### Target effective hole mass across crystals of space group C222

The aim is to find, among 11 crystals of space group C222, one with an effective hole mass of 0.371 mₑ, within 0.040 mₑ. Candidates are calculated one by one with r2SCAN in VASP. The table lists the minimum direct gap for each candidate, taken from earlier calculations.

```
candidate     minimum direct gap (eV)
ZnBe2H6                         6.056
Ga6AsP5                         1.806
Cd6Te4SeS                       0.997
ZnBeCd3Te4Se                    1.405
Al6AsP5                         1.870
Mg3Te2Se                        1.838
Ga6SbAsP4                       1.145
Zn6Te4SeS                       1.576
Al5InAs6                        1.847
ZnBe2F6                         6.718
Y2Sc5AlN8                       0.585
```

In earlier results for crystals of space group C222, those with a larger minimum direct gap mostly have a larger effective hole mass. The choice of candidate follows this trend.

The first run, on ZnBeCd3Te4Se, yields 0.260 mₑ.

Too low, so the search moves to a larger minimum direct gap and takes Zn6Te4SeS (1.576 eV), which yields 0.252 mₑ.

Against the rule of thumb, Zn6Te4SeS lands further from the target. The minimum direct gap alone does not decide the outcome, and the search continues. Since the result lies below the target, Ga6AsP5 comes next, with a larger minimum direct gap of 1.806 eV. Its value is 0.211 mₑ.

The value of Ga6AsP5 went the wrong way, so the minimum direct gap does not settle the result on its own. The search continues. A larger minimum direct gap should raise the result, so Al6AsP5 (1.870 eV) follows and gives 0.347 mₑ.

After four runs, Al6AsP5 gives 0.347 mₑ, meeting the target.